This search concerns BaAl4 (I4/mmm). We want the pressure at which its lattice parameter c is 11.2626 Å, within 0.0200 Å. All runs use r2SCAN in VASP 6.6.1. The available settings are 0, 2, 4 and 8 GPa. No other values can be used.

Run 1 is at 0 GPa. We get 11.3038 Å. With 2 GPa we get 11.1999 Å. We chose this setting because the last value was too high and pressure usually shortens the lattice parameters. The target 11.2626 Å lies between the results for 0 GPa and 2 GPa. These two settings are neighbours. Neither result is within the tolerance. The closest is 0 GPa, with 11.3038 Å. A straight line between the two results reaches the target at about 0.8 GPa.